The question addressed by these PBE calculations in VASP is at which pressure the lattice parameter a of SiGe5 (P3m1) equals 4.050 Å, within a tolerance of 0.002 Å. Runs can be performed at 0, 0.5, 1 and 1.5 GPa, and at no settings in between.

Starting from 0.5 GPa, the first result is 4.038 Å. At this point the result is too low. It is known that pressure usually shortens the lattice parameters. This points the search toward 0 GPa, where the value is 4.049 Å. This meets the target of 4.050 Å within the tolerance, so the search stops after two runs.